For SiO2 (P6_222), we look for the biaxial strain in the (10-10) plane that gives a band gap of 5.425 eV within 0.010 eV. Each run is a calculation with PBE in Quantum ESPRESSO. Calculations can be carried out only at the following settings: -2, -1, 0, +1 and +2 %.

We begin at 0 % and obtain 5.600 eV. Too high so far. To find out which way the value moves, we try −1 % and obtain 5.644 eV. This is further from the target than before. A run on the opposite side, at +2 %, yields 5.418 eV. Since this is within the tolerance, the search is complete. By interpolation, the setting giving exactly 5.425 eV is about +1.92 %.

For reference, the following table summarises every run in the sequence in which it was performed.

| strain (%) | band gap (eV) |
|---|---|
| 0 | 5.600 |
| −1 | 5.644 |
| 2 | 5.418 |